Selecting from crystals of space group Pmmm that contain oxygen on the basis of band gap

Which of 15 crystals of space group Pmmm that contain oxygen has a band gap of 3.373 eV, within 0.100 eV? The band gap is calculated with PBEsol in Quantum ESPRESSO for one candidate at a time. Listed below is the formation energy of each candidate, taken from earlier calculations.

```
candidate   formation energy (eV/atom)
Hf3SnO8                        −3.0478
SiGeO4                         −2.2411
KNaTaNbO6                      −2.6536
SrCaMn2O5                      −2.3092
SrHfTiPbO6                     −2.9029
TiNbV2O8                       −2.6558
SrCaTiRuO6                     −2.5655
ZrHfO4                         −3.5152
HfSiO4                         −2.9229
NbV3O8                         −2.4923
BaSrHfTiO6                     −3.3288
ZrSiO4                         −2.8332
TiWO4                          −2.4853
Hf3GeO8                        −2.9169
CdFeTeO                         0.0964
```

Among crystals of space group Pmmm that contain oxygen, a higher formation energy has mostly gone with a smaller band gap in earlier results, and this guides the search. To begin with, KNaTaNbO6 is calculated and yields 1.854 eV. Next, because the value is too low, comes BaSrHfTiO6, whose formation energy of −3.3288 eV/atom is lower. Its result is 2.392 eV. That is too low, so a crystal with a lower formation energy comes next: ZrHfO4, whose formation energy is −3.5152 eV/atom. It gives 3.559 eV. No crystal was found. According to the guiding rule and the values computed so far, the wanted structure should have a formation energy between −3.5152 eV/atom and −3.3288 eV/atom, but no untried candidate has a value in that range. The closest result was the 3.559 eV obtained for ZrHfO4.